## Screening of crystals that contain germanium for a set maximum zone-centre phonon frequency without LO shift

Which of 10 crystals that contain germanium has a maximum zone-centre phonon frequency without LO shift of 239 cm⁻¹, within 20 cm⁻¹? The maximum zone-centre phonon frequency without LO shift is calculated with r2SCAN in VASP, one candidate at a time. Values of the mean nearest-neighbour distance from earlier calculations are collected below for all candidates.

| candidate | mean nearest-neighbour distance (Å) |
|---|---|
| InGe (zinc blende) | 2.6600 |
| GePb (zinc blende) | 2.7544 |
| LaGe3 (Cu3Au type) | 3.1392 |
| GeSn (zinc blende) | 2.6543 |
| TaGe (zinc blende) | 2.5205 |
| SiGeSn2 (P-4m2) | 2.6202 |
| HfGeO4 (P-42_1m) | 1.9332 |
| NiGe2 (fluorite) | 2.4598 |
| Si3Ge (P3m1) | 2.3705 |
| GeSn2C (Pmm2) | 2.2473 |

Among crystals that contain germanium, a larger mean nearest-neighbour distance has mostly gone with a lower maximum zone-centre phonon frequency without LO shift in earlier results. The search uses this as a guide.

First, LaGe3 is calculated, giving 178 cm⁻¹.

GePb follows, as its mean nearest-neighbour distance of 2.7544 Å is smaller and the last result was too low. The result is 183 cm⁻¹.

Since the result is too low, InGe is chosen for its smaller mean nearest-neighbour distance (2.6600 Å). It gives 169 cm⁻¹.

Against the rule of thumb, InGe lies further from the target, which shows that mean nearest-neighbour distance alone does not decide. The search continues. SiGeSn2 follows, as its mean nearest-neighbour distance of 2.6202 Å is smaller and the last result was too low. The result is 341 cm⁻¹.

Since the result is too high, GeSn is chosen for its larger mean nearest-neighbour distance (2.6543 Å). It gives 238 cm⁻¹.

This is within the tolerance of the target, so this crystal is the one sought.